Task: among 10 films with (010) faces, locate one whose band gap lies within 0.080 eV of 1.834 eV. Each candidate gets its own PBEsol calculation in Quantum ESPRESSO.

Earlier calculations give the mean nearest-neighbour distance for each candidate, listed in the table below.

| candidate | crystal structure | film | mean nearest-neighbour distance (Å) |
|---|---|---|---|
| Au2O3(010) | Fdd2 | 12.8 Å | 1.975 |
| Mg3Cu5(010) | Amm2 | 6.0 Å | 2.537 |
| Ba2LaSbO6(010) | C2/m | 6.1 Å | 2.150 |
| TiO2(010) | Pbcn | 8.2 Å | 1.835 |
| ScAlCu2O4(010) | C2/m | 6.1 Å | 1.837 |
| TaNb2N3(010) | Amm2 | 7.3 Å | 2.130 |
| NiCu5(010) | Cmmm | 10.6 Å | 2.470 |
| CrF2(010) | P2_1/c | 11.6 Å | 1.955 |
| InS(010) | Pnnm | 5.3 Å | 2.640 |
| Zn2Cd3S5(010) | Cm | 5.9 Å | 2.358 |

Among films with (010) faces, a larger mean nearest-neighbour distance mostly goes with a smaller band gap, according to earlier results. The search uses this to pick candidates.

The calculation for CrF2(010), our first pick, gives 0.000 eV.

The result lies below the target. Next is TiO2(010), whose mean nearest-neighbour distance is smaller (1.835 Å), and it yields 2.675 eV.

From the last two results, a straight line places the target at a mean nearest-neighbour distance of about 1.873 Å. ScAlCu2O4(010), with 1.837 Å, lies closest and yields 1.978 eV.

The search stops here after three runs. The results so far and the search rule put the wanted mean nearest-neighbour distance between 1.837 Å and 1.955 Å, but none of the untried candidates falls in that range. The closest result is 1.978 eV for ScAlCu2O4(010).